Question: which of 10 crystals of space group P4/mmm has a band gap of 0.75 eV, within 0.10 eV? Method: revPBE in ABINIT 10.8.3, one candidate per run. PBEsol was used for the preceding structure relaxation.

The mean atomic mass is available for all candidates before the search. The list follows.

| candidate | mean atomic mass (u) |
|---|---|
| Sr2ZrHfO6 | 54.09 |
| Ti2TaRu3 | 96.65 |
| K2TaNbO6 | 44.80 |
| Ba2HfTiO6 | 59.70 |
| MgZnO2 | 30.42 |
| Ca2ZrTiO6 | 31.52 |
| CsPbBrCl2 | 98.18 |
| FeRu | 78.46 |
| Sr2HfPbO6 | 65.69 |
| Ti2NbRu3 | 81.97 |

For crystals of space group P4/mmm, the band gap mostly falls as the mean atomic mass rises. Earlier results show this. The choice of the next candidate follows it.

Starting with Ti2TaRu3 gives 0.00 eV.

The result is below the target. The next candidate should have a lower mean atomic mass. Ti2NbRu3, at 81.97 u, gives 0.00 eV.

Too low. Sr2HfPbO6 is chosen next for its lower mean atomic mass of 65.69 u. The result is 0.79 eV.

The search ends with this crystal, after three runs. Its result is within the tolerance.